The aim here is to find the biaxial strain in the (110) plane at which the band gap of SnO2 (rutile) reaches 2.6 eV, to within 0.1 eV. This was done with calculations using HSE06 in PySCF. Prior to the calculations reported here, each structure was relaxed with r2SCAN. Because the available runs cover just -0.75, 0, +0.75 and +1.5 %, the question can only be answered to the resolution of these settings.

The first run, at 0 %, gives 2.4 eV. This is too low. One result is not enough to tell which way to move, so a second run was done at +1.5 %, and it gives 2.1 eV. The last two runs, joined by a straight line, point to about -1.00 %. At -0.75 %, the closest setting to that, the value is 2.6 eV. As this falls within the tolerance, no further runs were needed.